Problem: at which biaxial strain in the (001) plane does the density of Rb2S (antifluorite) reach 3.05 g/cm³, within 0.01 g/cm³? I answer this with PBEsol calculations in GPAW 26.7.0. Runs are only possible at -1.6, -0.8, 0, +0.8 and +1.6 %.

The first run, at 0 %, gives 2.99 g/cm³. -1.6 % is the next setting I try, because the value is too low and stretching a crystal usually lowers its density. It yields 3.06 g/cm³. I am now within the tolerance of the target and stop after two runs. I estimate by interpolation between the runs that exactly 3.05 g/cm³ corresponds to about -1.371 %.